One candidate at a time, the density of states near the Fermi level is calculated with r2SCAN in VASP 6.6.1 until one of 12 crystals of space group P4mm that contain palladium gives 0.640 states/eV per atom within 0.020 states/eV per atom. The crystal structures were relaxed beforehand with PBEsol.

The mean atomic mass is already known for each candidate:

| candidate | mean atomic mass (u) |
|---|---|
| FeNi3Pd2 | 74.13 |
| MnFe2Pd5Pt2 | 108.89 |
| MnNi3PdPt3 | 115.33 |
| Ni3PdPt4 | 132.85 |
| MnFeCoPd | 69.03 |
| Ni3Pd2Pt3 | 121.77 |
| MnFeNiPd | 68.97 |
| Co2Ni2PdPt3 | 115.86 |
| NiPdSiGe | 66.46 |
| MnCoPdPt | 103.84 |
| Fe2Pd3Pt3 | 127.02 |
| Fe4Co2NiPd | 63.29 |

For crystals of space group P4mm that contain palladium, mean atomic mass and density of states near the Fermi level have mostly risen together in earlier results: a higher mean atomic mass, a higher density of states near the Fermi level. Candidates are picked accordingly.

First run on FeNi3Pd2: 1.091 states/eV per atom. The result is too high. The next candidate is Fe4Co2NiPd, with a lower mean atomic mass of 63.29 u. It gives 0.614 states/eV per atom. Linear estimate from the last two results: mean atomic mass about 63.88 u. Closest remaining candidate NiPdSiGe (66.46 u) gives 0.277 states/eV per atom. Contrary to the expected trend, NiPdSiGe ends up further from the target. The mean atomic mass does not account for everything. Being below the target, this result points to a crystal with a higher mean atomic mass. MnFeCoPd, whose mean atomic mass is 69.03 u, gives 0.644 states/eV per atom. This crystal is the one sought. Search complete.